At which biaxial strain in the (001) plane does the volume per atom of Sc2TaNbO8 (I-4) come to 10.601 Å³, within 0.020 Å³? The question was answered with r2SCAN calculations carried out in the unnamed code. Runs are available at -3, -2, -1 and 0 % and at no other settings, which means the setting in question can only be one of these.

Starting at 0 %, the calculation gives 10.901 Å³.
It is known that stretching a crystal usually gives it more volume. With the current value too high, this pointed the search toward −2 %, and the run there gave 10.600 Å³.
The result is within the tolerance of the target, which concludes the search.